The question here is which share of P replaced by As brings the longitudinal speed of sound of Ca2PI (R-3m) to 4.430 km/s, with a tolerance of 0.020 km/s. The runs were done with PBEsol in VASP. Runs are possible only at the following settings: 0, 33.3, 66.7 and 100 %.

The first run, at 33.3 %, gives 4.260 km/s.

We are below the target and cannot yet tell which way to move, so we run at 100 %. The result is 3.978 km/s.

The last step went the wrong way, so we turn to 0 %, on the other side. It gives 4.426 km/s.

This is within the tolerance, so the search ends here.

Here is the full list of runs, kept in the order in which they were made.

| share replaced (%) | longitudinal speed of sound (km/s) |
|---|---|
| 33.3 | 4.260 |
| 100 | 3.978 |
| 0 | 4.426 |